Screening of indium vacancies for a target value of defect formation energy

For 15 indium vacancies, the task is to find one whose defect formation energy equals 6.5 eV within 0.3 eV, by calculating the defect formation energy of single candidates in VASP 6.6.1 with LDA. For each candidate, the maximum shift of a host atom has been obtained in earlier calculations. These values are listed here.

| candidate | crystal structure | defect | max. shift of a host atom (Å) |
|---|---|---|---|
| InN | wurtzite | In vacancy, cell of 35 atoms | 0.299 |
| GaInO3 | R3c | In vacancy, cell of 39 atoms | 0.232 |
| In2Ge2O7 | Fd-3m | In vacancy, cell of 43 atoms | 0.121 |
| AlGa2In2N5 | R3m | In vacancy (site 2 of 2), cell of 39 atoms | 0.119 |
| AlGa3In2Sb6 | P3m1 | In vacancy (site 2 of 2), cell of 35 atoms | 0.522 |
| AlGaIn4N6 | P3m1 | In vacancy (site 3 of 4), cell of 35 atoms | 0.184 |
| AlGaInAs3 | Pmm2 | In vacancy (site 1 of 2), cell of 23 atoms | 0.373 |
| ScAlInN3 | P3m1 | In vacancy, cell of 23 atoms | 0.112 |
| AlInAsP | Pmm2 | In vacancy, cell of 31 atoms | 0.540 |
| GaInP2 | P3m1 | In vacancy (site 1 of 2), cell of 31 atoms | 0.346 |
| AlGaIn4As6 | Cm | In vacancy (site 2 of 4), cell of 35 atoms | 0.513 |
| InSb | zinc blende | In vacancy, cell of 31 atoms | 0.501 |
| AlIn3O6 | R3 | In vacancy (site 3 of 3), cell of 39 atoms | 0.185 |
| In5SbAs2P2 | R3m | In vacancy (site 5 of 5), cell of 29 atoms | 0.649 |
| AlInS3 | P6_3/mmc | In vacancy, cell of 29 atoms | 0.214 |

In earlier results for indium vacancies, the maximum shift of a host atom and the defect formation energy mostly move in opposite directions: a larger maximum shift of a host atom goes with a lower defect formation energy. This trend is used in selecting the next candidate.

The search begins with the In vacancy in AlGaIn4As6, giving 3.2 eV. Being below the target, the result points to a smaller maximum shift of a host atom. For the In vacancy in InN (maximum shift of a host atom 0.299 Å), the calculation gave 6.6 eV. The target of 6.5 eV is thereby met within the tolerance, and this crystal is identified as the one sought.